# A search of crystals of three elements for a given electronic permittivity

The search covers 9 crystals of three elements for an electronic permittivity of 2.77 ± 0.20. Each candidate is calculated separately with PBE in VASP 6.6.1.

The band gap of each candidate is known from earlier calculations and is listed below.

| candidate | band gap (eV) |
|---|---|
| RbCdF3 (cubic perovskite) | 3.1 |
| TiSnO4 (Pmma) | 2.7 |
| Sr2NCl (R-3m) | 1.9 |
| CaTiO3 (R3m) | 2.4 |
| Na2MoO4 (spinel) | 4.3 |
| LiAgCl2 (Pmn2_1) | 2.4 |
| Li2HfN2 (P-3m1) | 1.9 |
| Si2GeC3 (P6_3mc) | 1.9 |
| CaMoO4 (I4_1/a) | 3.4 |

In earlier results for crystals of three elements, the band gap and the electronic permittivity mostly move in opposite directions. A candidate with a larger band gap is therefore expected to have a lower electronic permittivity. The first candidate is Li2HfN2, with an electronic permittivity of 7.08. CaMoO4 follows, chosen for its larger band gap of 3.4 eV. Result: 3.88. The result is above target. Next is Na2MoO4, with a larger band gap of 4.3 eV, giving 2.86. The result lies within the tolerance, so the search stops at this crystal.